# Tuning the volume per atom of YbNiSb (half-Heusler) by biaxial strain in the (001) plane

Which biaxial strain in the (001) plane gives YbNiSb (half-Heusler) a volume per atom of 21.3 Å³? The tolerance is 0.1 Å³. Runs with PBEsol in VASP 6.6.1 settle this. Runs are available only at the following settings: -1.2, 0, +1.2 and +2.4 %.

At 0 % the result is 20.5 Å³.

The result up to now is too low. The relevant fact is that stretching a crystal usually gives it more volume. This points toward +2.4 %. At +2.4 % the value is 21.3 Å³. The tolerance is met. The search is complete after two runs.